Which of 13 crystals of four elements has a band gap of 4.1 eV, within 0.1 eV? I calculate the band gap with M05-2X in VASP, one candidate at a time. The geometries were fixed in advance by a relaxation with PBEsol, and these calculations used them as they were. The mean atomic mass of each candidate is already known and is listed below.

| candidate | structure | mean atomic mass (u) |
|---|---|---|
| GdCN2F | Cmcm | 43.25 |
| NdCN2F | Cmcm | 40.65 |
| Cs2InAgCl6 | Fm-3m | 70.12 |
| MnGaInTe4 | I-4 | 107.13 |
| GaInHgTe4 | I-4 | 127.93 |
| GaInCdTe4 | I-4 | 115.34 |
| CaGaInTe4 | I-4 | 105.00 |
| Cs2AgBiCl6 | Fm-3m | 79.54 |
| ScCN2F | Cmcm | 20.80 |
| LaCN2F | Cmcm | 39.59 |
| BiCN2F | Cmcm | 53.60 |
| MgGaInTe4 | I-4 | 102.75 |
| Cs2AgSbCl6 | Fm-3m | 70.81 |

Earlier results on crystals of four elements link a higher mean atomic mass to a smaller band gap in most cases, and I rely on that when picking candidates. For BiCN2F, the first crystal I calculate, the result is 5.0 eV. The result lies above the target. Next I take Cs2AgBiCl6, with a higher mean atomic mass of 79.54 u, and obtain 5.5 eV. The result for Cs2AgBiCl6 moved away from the target, against the rule of thumb, so the mean atomic mass is not all that counts. I carry on with the search. Since the value is too high, I choose a crystal with a higher mean atomic mass, namely GaInCdTe4 at 115.34 u. Its result is 4.1 eV. With this crystal I have found the one with 4.1 eV, after three runs in all.